The density of crystals of space group P3m1 compared with a target value

Among 9 crystals of space group P3m1, the question is which has a density of 6.4 g/cm³, within 0.2 g/cm³. To answer it, candidates are calculated in turn with vdW-DF-C09 in SIESTA 5.4.2. The table below lists each candidate with its mean atomic mass, which is known in advance.

| candidate | mean atomic mass (u) |
|---|---|
| ReMoSe2S2 | 84.04 |
| ZnSnO2 | 54.02 |
| Nb2SeS3 | 60.16 |
| W2SeS3 | 90.47 |
| Al4Te2SeS | 59.27 |
| Al3PN2 | 23.32 |
| ReSeS | 99.08 |
| Zr2Ge2SnC | 76.40 |
| Ag9Sn5 | 111.74 |

Earlier data on crystals of space group P3m1 show a tendency that helps here. Those with a higher mean atomic mass mostly also have a higher density, and the next candidate is chosen accordingly.

For Nb2SeS3, the first candidate, the calculated density is 5.1 g/cm³. Because this is too low, we try ReMoSe2S2, which has a higher mean atomic mass (84.04 u), and obtain 7.5 g/cm³. The last two points, on a straight line, reach the target at a mean atomic mass near 73.10 u. The nearest candidate still untried is Zr2Ge2SnC (76.40 u), which gives 5.9 g/cm³. After three runs, the search ends without a match. The results so far and the rule that guided the search place the wanted crystal at a mean atomic mass between 76.40 u and 84.04 u, yet none of the untried candidates falls in that range. The closest result was that of Zr2Ge2SnC, at 5.9 g/cm³.